### Screening crystals of space group P-3m1 that contain nitrogen by transverse speed of sound

Calculations with PBEsol in VASP are run on one candidate at a time to find which of 12 crystals of space group P-3m1 that contain nitrogen has a transverse speed of sound of 4.00 km/s, within 0.09 km/s. Each candidate's mean atomic mass was already known, and these values are collected below.

```
candidate  mean atomic mass (u)
Li2HfN2                    44.1
HfTi2CN2                   52.4
Ti3CN2                     30.6
Sc5AlN6                    28.0
Nb4Al2CN                   56.5
Sc2GaN3                    33.6
Zr2TaC2N                   66.9
Hf2TaC2N                   96.0
Ti2TaC2N                   52.5
Ti2NCl                     36.3
Zr2Hf2CN3                  74.2
Hf2TiN3                    74.5
```

Among crystals of space group P-3m1 that contain nitrogen, earlier results indicate that a higher mean atomic mass mostly goes with a lower transverse speed of sound, so the search was steered by the mean atomic mass of each candidate. For Sc2GaN3, the first crystal tried, the result is 4.71 km/s. Being above the target, this calls for a higher mean atomic mass. The next candidate is therefore HfTi2CN2, whose mean atomic mass of 52.4 u leads to 4.72 km/s. Contrary to the rule of thumb, HfTi2CN2 took the value further from the target. The mean atomic mass evidently does not decide the outcome by itself, and the search goes on. To bring the value down, the search turns to Zr2TaC2N, which has a higher mean atomic mass of 66.9 u. Its result is 4.50 km/s. The result is too high. A crystal with a higher mean atomic mass is chosen next, namely Zr2Hf2CN3, with 74.2 u, and the calculation gives 3.95 km/s. This crystal is therefore the one the search was looking for, found after four runs.